### Finding the pressure that gives HCl (I4mm) a chosen volume per atom

For HCl (I4mm), we search for the pressure that gives a volume per atom of 16.687 Å³ within 0.200 Å³. The calculations use PET-MAD-S 1.6+D3(BJ) in UPET. Calculations are possible at 0, 1, 2, 3 and 4 GPa and at no intermediate or further settings.

The search begins at 0 GPa, where the result is 18.444 Å³.

The value so far is too high. Since pressure lowers the volume per atom, the next run moves to 1 GPa, which gives 16.784 Å³. This is close enough to the target of 16.687 Å³, which ends the search after two runs.